Which of 10 crystals of space group R-3 that contain oxygen has a Debye temperature of 353.52 K, within 10.00 K? The Debye temperature is calculated with MACE-MPA-0 in MACE, one candidate at a time. Each candidate's mean atomic mass is known beforehand and shown in the table below.

```json
[
  {"candidate": "Li2TaAsO6", "mean atomic mass (u)": 36.57},
  {"candidate": "TaAg2SbO6", "mean atomic mass (u)": 61.44},
  {"candidate": "ScInB2O6", "mean atomic mass (u)": 27.74},
  {"candidate": "ScIn3O6", "mean atomic mass (u)": 48.54},
  {"candidate": "La2CdSiO6", "mean atomic mass (u)": 51.43},
  {"candidate": "MgZrB2O6", "mean atomic mass (u)": 23.31},
  {"candidate": "Sc2TeO6", "mean atomic mass (u)": 34.83},
  {"candidate": "Li2NbBiO6", "mean atomic mass (u)": 41.18},
  {"candidate": "MgZrO3", "mean atomic mass (u)": 32.71},
  {"candidate": "RbSn2As3O12", "mean atomic mass (u)": 41.09}
]
```

Guiding the choice here is a trend from earlier results for crystals of space group R-3 that contain oxygen, in which a higher mean atomic mass mostly comes with a lower Debye temperature.

First, MgZrB2O6 is calculated, giving 668.26 K. La2CdSiO6 follows, as its mean atomic mass of 51.43 u is higher and the last result was too high. The result is 346.96 K. Here the result falls within the tolerance, identifying this crystal as the one looked for.